Among 11 crystals of space group Pnma that contain sulfur, I looked for one with a minimum direct gap of 4.6 eV to within 0.1 eV, running HSE06@PBE in GPAW on one candidate after the other. Before these calculations, the structures had been relaxed with PBEsol.

Here is the mean atomic mass for all candidates, which was known beforehand.

| candidate | mean atomic mass (u) |
|---|---|
| ZnSO4 | 26.91 |
| Rb2S | 67.67 |
| TaAgS3 | 77.00 |
| Li2S | 15.31 |
| Cs2S | 99.29 |
| CsCSN | 47.75 |
| K2S | 36.75 |
| BiSI | 122.65 |
| BiSbS3 | 85.38 |
| Na2S | 26.01 |
| AlHS2 | 23.03 |

The choice follows a trend seen in earlier results for crystals of space group Pnma that contain sulfur: those with a higher mean atomic mass mostly have a smaller minimum direct gap.

For Na2S, the first candidate, the result is 3.2 eV.

Since the value falls short, a candidate with a lower mean atomic mass comes next. That is Li2S (15.31 u), which gives 5.1 eV.

A straight line through the last two results puts the target at a mean atomic mass of about 18.13 u. Of the remaining candidates, AlHS2 comes closest with 23.03 u, and it gives 4.6 eV.

This is close enough to 4.6 eV, and the search ends here after three runs.